Finding the biaxial strain in the (0001) plane that gives ZrSiC2 (P6_3mc) a desired band gap

We next determine the biaxial strain in the (0001) plane that gives ZrSiC2 (P6_3mc) a band gap of 0.67 eV, within 0.01 eV, through a series of PBEsol calculations in Quantum ESPRESSO. Runs are available at -3, -2, -1 and 0 % and at no other settings.

Our first calculation was done at -2 %. It yields 0.69 eV. Since the result is too high and one run alone does not show the direction, a second run followed at 0 %. It yields 0.78 eV. We had moved the wrong way, so the next run was placed at -3 %, on the other side. The result is 0.66 eV. This is within the tolerance of the target value, so the search ends here after three runs. If we interpolate between the calculated points, a value of exactly 0.67 eV corresponds to about -2.67 %.

The following table brings together each of these runs in the order they were made.

| strain (%) | band gap (eV) |
|---|---|
| -2 | 0.69 |
| 0 | 0.78 |
| -3 | 0.66 |